The surface energy of Ga2O3 (C2/m) is to be brought to 1.482 J/m², within 0.002 J/m², by choosing the thickness of a film with (001) faces. The calculations use VASP with LDA. Calculations can be done at 5.6, 11.2, 16.8 and 22.3 Å and at no other setting.

A first calculation at 22.3 Å yields 1.486 J/m². A value that is too high at the outermost setting leaves a single direction open. The search therefore continues with 16.8 Å and obtains 1.482 J/m². With this value the target of 1.482 J/m² is met, and no further run is needed.